**LiBi (P4/mmm): matching a target volume per atom by adjusting the pressure**

Using VASP with r2SCAN, we search for the pressure at which LiBi (P4/mmm) has a volume per atom of 23.27 Å³, to within 0.10 Å³. Runs can be done at 0, 1, 2 and 4 GPa, but not at any setting in between or beyond.

The first run, at 0 GPa, gives 23.92 Å³. The value we have is too high, and we know that pressure lowers the volume per atom. That points us to 2 GPa. This run gives 22.73 Å³. Drawing a straight line through the last two points puts the target near 1.1 GPa, so we run at 1 GPa, the closest setting available, and get 23.27 Å³. This lies within the tolerance, and we stop here after three runs.